The task is to find which of 13 films that contain gallium has an ionisation energy of 7.563 eV, within 0.060 eV. The ionisation energy is calculated for one candidate at a time with PBE+D3 in CP2K. The crystal structures were relaxed beforehand with PBE. The table below lists the band gap of the candidates, taken from previous calculations.

```
candidate,crystal structure,film,band gap (eV)
AlGaInAs3(010),–,"10 Å, As at the surface",0.8
GaInS3(010),Cm,5.8 Å,1.9
Al2Ga3As3P2(11-20),R3m,6.0 Å,0.4
Ga2O3(10-11),R-3c,6.3 Å,2.4
Ga2SbP(11-20),P3m1,6.2 Å,0.4
GaInAsN(11-20),R3m,5.6 Å,0.2
Al3Ga3Sb3As2P(10-10),P31m,12.5 Å,0.6
LiGaAsI(11-20),R3m,10.4 Å,1.0
AlGaInN3(11-20),P3m1,9.9 Å,1.0
GaInSb2(11-20),R3m,6.8 Å,0.2
GaP(11-20),wurtzite,5.8 Å,1.2
Ga2AsP(11-20),R3m,4.0 Å,1.8
Al5Ga5In5As9P6(010),–,"10 Å, P at the surface",0.8
```

Previous results for films that contain gallium point to a common tendency, namely that a larger band gap mostly accompanies a higher ionisation energy. This informs the choice. The search began with GaInS3(010). Its ionisation energy came out as 6.221 eV. The value lies below the target. The next calculation was for Ga2O3(10-11), which has a larger band gap (2.4 eV), and the result was 7.588 eV. The result matches the target of 7.563 eV, so this is the crystal that was looked for. The search took two runs.